Which of 16 crystals that contain sulfur has a bulk modulus of 79 GPa, within 2 GPa? Candidates were calculated one at a time using PBEsol in the unnamed code. The volume per atom of each candidate was already known from earlier calculations and is listed below.

<table>
<tr><th>candidate</th><th>volume per atom (Å³)</th></tr>
<tr><td>Al2Cu2S3O (Pm)</td><td>14.911</td></tr>
<tr><td>Ga4Cu2P2Se3S (C2)</td><td>20.452</td></tr>
<tr><td>MgCdSeS (Cm)</td><td>25.319</td></tr>
<tr><td>SnPb3S4 (Pm-3m)</td><td>25.280</td></tr>
<tr><td>Sn3PbSeS3 (Immm)</td><td>24.839</td></tr>
<tr><td>Zn3HgTe3S (Pmm2)</td><td>27.094</td></tr>
<tr><td>WSnS4 (Imma)</td><td>22.317</td></tr>
<tr><td>Mg4TeSe2S (P3m1)</td><td>26.825</td></tr>
<tr><td>Cd2TeS (P3m1)</td><td>29.209</td></tr>
<tr><td>ZnHgS2 (P3m1)</td><td>22.119</td></tr>
<tr><td>GaCu2BS4 (I-42m)</td><td>15.907</td></tr>
<tr><td>Sn3PbSeS3 (Imma)</td><td>24.847</td></tr>
<tr><td>Zn3TeS2 (P3m1)</td><td>21.965</td></tr>
<tr><td>Tl2CuAgS4 (I-4)</td><td>23.288</td></tr>
<tr><td>ZnAg2SnS4 (I-4)</td><td>22.273</td></tr>
<tr><td>Mg2Zn2CdS5 (R3m)</td><td>21.584</td></tr>
</table>

For crystals that contain sulfur, earlier results indicated that the bulk modulus was mostly lower where the volume per atom was larger. The search made use of this.

A first calculation for Sn3PbSeS3 (Immm) returned 60 GPa. To bring the value up, a smaller volume per atom was needed. Ga4Cu2P2Se3S, at 20.452 Å³, was calculated and returned 78 GPa. This crystal satisfied the criterion, and the search was closed.